We look for the volume per atom at which the pressure of FeSi (CsCl type) reaches -10 GPa within 1 GPa, and answer this with LDA calculations in the unnamed code. Only the settings 9.544, 9.941, 10.14 and 10.339 Å³ are open to calculation.

The first run, at 9.544 Å³, gives 12 GPa.
The current result is too high. It is known that a smaller volume means a higher pressure. The search accordingly steps to 9.941 Å³, where the value becomes 0 GPa.
A straight line through the last two runs reaches the target at about 10.27 Å³. The nearest available setting is 10.339 Å³, and it gives -10 GPa.
This is close enough to the target of -10 GPa, which ends the search after three runs.